Using CP2K 2026.2 with PBE, we search for the biaxial strain in the (10-10) plane giving YGa2InO6 (R3) a band gap of 1.911 eV, within 0.010 eV. Only the settings 0, +1, +2 and +3 % are available for runs.

We start at 0 % and obtain 2.089 eV. Since the opening run used a limiting setting and its value was too high, only one side is left to try. Running +1 % next gives 1.999 eV. From a straight line through the two latest results, the target should lie near +2.0 %. The closest setting, +2 %, gives 1.911 eV. Since this falls within the tolerance, no further run is needed.